**Which of the crystals of space group P4/mmm has the density of states near the Fermi level we are after?**

The task is to find, among 13 crystals of space group P4/mmm, a crystal whose density of states near the Fermi level is 0.424 states/eV per atom within 0.020 states/eV per atom. We use PBE+U in GPAW 26.7.0 and calculate one candidate after the other. For the geometry, we used structures that had already been relaxed with PBEsol.

The following table gives the known mean atomic mass for each candidate.

| candidate | mean atomic mass (u) |
|---|---|
| SrMnCO2 | 37.31 |
| Ba2TaFeO6 | 60.74 |
| La2AlFeO6 | 45.66 |
| Sr2VBiO6 | 53.12 |
| SrFeNO2 | 37.89 |
| La2VCoS6 | 58.01 |
| La2AlRuO6 | 50.19 |
| CdCoO3 | 43.87 |
| Sr2FeCoO6 | 38.60 |
| Sr2MnCoO6 | 38.51 |
| La2VCoO6 | 48.37 |
| BaCaCr2O6 | 37.74 |
| V2InAgO6 | 42.06 |

Earlier results tell us something useful here: among crystals of space group P4/mmm, the density of states near the Fermi level is mostly lower when the mean atomic mass is higher. The choice of candidates follows this trend.

For Sr2MnCoO6, our first candidate, the calculation gives 0.471 states/eV per atom. Too high. Next is V2InAgO6, whose mean atomic mass is higher, at 42.06 u. Its result is 0.268 states/eV per atom. Drawing a straight line through the last two points, we expect the target at a mean atomic mass of about 39.33 u. We pick Sr2FeCoO6, whose mean atomic mass of 38.60 u is nearest, and get 0.413 states/eV per atom. That is close enough to the target of 0.424 states/eV per atom, so the search ends with this crystal after three runs.